Here I determine, with PBE calculations in VASP, the share of Ge replaced by Ti at which GeO2 (P3_121) has a formation energy of -2.099 eV/atom within 0.070 eV/atom. I can give results for 0, 33.3, 66.7 and 100 % only, since these are the settings at which runs are possible.

The run at 66.7 % comes first and gives -2.563 eV/atom. The result lies below the target, but the direction is not yet clear from one run, so I try 100 %. That gives -3.035 eV/atom. The last two runs, joined by a straight line, point to about 34 %. I take 33.3 % as the nearest setting and obtain -2.092 eV/atom. It meets the target of -2.099 eV/atom within the tolerance, so I made no further runs.